## Working out the pressure needed for a given density in SiGeO4 (P6_3mc)

What we set out to find was the pressure that brought the density of SiGeO4 (P6_3mc) to 2.644 g/cm³ within 0.010 g/cm³, using PBEsol calculations in GPAW 26.7.0. Only the settings 0, 5, 10 and 20 GPa are admissible for the calculations.

To begin with we ran at 0 GPa, and the result was 2.359 g/cm³. Since pressure raises the density, and our value was too low, we went to 10 GPa next. It came out at 2.515 g/cm³. Going by a straight line through the two latest results, the target sat at roughly 18.3 GPa. The closest setting on offer was 20 GPa, which came out at 2.646 g/cm³. So we had hit the target within the tolerance and stopped.